## Searching among crystals that contain mercury for a crystal with a chosen band gap

Target for this search: a band gap of 2.637 eV, within 0.100 eV, among 8 crystals that contain mercury. Candidates are calculated in turn with HSE06+D3(BJ) in the unnamed plane-wave code.

From earlier calculations, mean nearest-neighbour distance is already known for each candidate:

```json
[
  {"candidate": "HgH4C3NF2", "structure": "P-1", "mean nearest-neighbour distance (Å)": 1.428},
  {"candidate": "HgH6C2", "structure": "P2_1/c", "mean nearest-neighbour distance (Å)": 1.201},
  {"candidate": "HgH4C3I2N", "structure": "P-1", "mean nearest-neighbour distance (Å)": 1.554},
  {"candidate": "HgO", "structure": "P3_221", "mean nearest-neighbour distance (Å)": 2.016},
  {"candidate": "HgH4C3Br2N", "structure": "P-1", "mean nearest-neighbour distance (Å)": 1.510},
  {"candidate": "CdHg3O4", "structure": "Pm", "mean nearest-neighbour distance (Å)": 2.031},
  {"candidate": "HgSe", "structure": "P3_221", "mean nearest-neighbour distance (Å)": 2.520},
  {"candidate": "HgH4C3NCl2", "structure": "P-1", "mean nearest-neighbour distance (Å)": 1.475}
]
```

For crystals that contain mercury, earlier results indicate that band gap mostly falls where mean nearest-neighbour distance is larger. The search uses this to pick candidates.

The first candidate is HgH4C3NCl2, with a band gap of 4.108 eV.

Since the result is above the target, HgO is chosen next for its larger mean nearest-neighbour distance of 2.016 Å. Its result is 2.688 eV.

This crystal is the one that was looked for, and the search ends here.